Density of K2SnPbBr6 (P4/mmm) as a function of pressure

For K2SnPbBr6 (P4/mmm), the pressure is varied until the density is within 0.030 g/cm³ of 3.775 g/cm³. All runs use PBE in the unnamed code. Calculations are available only at 0, 0.5, 1 and 2 GPa.

Starting value: 3.617 g/cm³ at 0.5 GPa. The current value is too low. Since pressure raises the density, the next setting is 2 GPa, which gives 3.846 g/cm³. The target lies between the results at 0.5 GPa and 2 GPa. The next run, at 1 GPa, gives 3.699 g/cm³. No setting reaches the target. 1 GPa and 2 GPa are neighbouring settings whose results bracket 3.775 g/cm³, but neither lies within the tolerance. The closest is 2 GPa, with 3.846 g/cm³. Linear interpolation between the two results reaches 3.775 g/cm³ at about 1.52 GPa.